This section looks for a defect formation energy of 0.47 eV, to within 0.10 eV, among 11 point defects in crystals that contain zinc. The defect formation energy of each candidate is computed separately with PET-OMAD-S+D3(BJ) in UPET. The table below lists the outward shift of the neighbours of each candidate from earlier calculations.

```
candidate	crystal structure	defect	mean outward shift of neighbours (Å)
Zn3Te2S	P3m1	Te vacancy (site 3 of 4), cell of 35 atoms	-0.510
MgZnHgTe3	P3m1	Hg-on-Zn antisite, cell of 24 atoms	0.131
Zn5Te2S3	C2	Te vacancy, cell of 39 atoms	-0.306
ZnCdSeS	P3m1	S-on-Se antisite, +1% biaxial strain in the (0001) plane, cell of 36 atoms	-0.089
ZnCd3HgSe5	Cm	Se vacancy (site 6 of 6), cell of 39 atoms	-0.494
Zn2CdSe3	P6_3mc	Zn vacancy (site 2 of 2), cell of 47 atoms	-0.160
Zn2SeS	P3m1	Zn vacancy (next to 1 S and 3 Se), cell of 35 atoms	-0.210
HgZnTe2	R3m	Te-on-Zn antisite, cell of 28 atoms	0.225
Zn4TeSe2S	Pm	Te-on-Se antisite (site 1 of 2), cell of 32 atoms	0.131
Zn3CdSe2S2	Cm	S vacancy (next to 3 Cd and 1 Zn), +2.4% biaxial strain in the (11-20) plane, cell of 31 atoms	-0.243
Zn3SeS2	Cm	S-on-Se antisite, +1.2% biaxial strain in the (11-20) plane, cell of 24 atoms	-0.079
```

The choice is guided by earlier results for point defects in crystals that contain zinc, in which a larger outward shift of the neighbours mostly coincides with a lower defect formation energy.

We start with the Te vacancy in Zn5Te2S3, which gives 3.04 eV. This lies above the target. With its larger outward shift of the neighbours of 0.131 Å, the Hg-on-Zn antisite in MgZnHgTe3 is calculated next and gives 0.44 eV. The Hg-on-Zn antisite in MgZnHgTe3 meets the target with 0.44 eV, after two runs.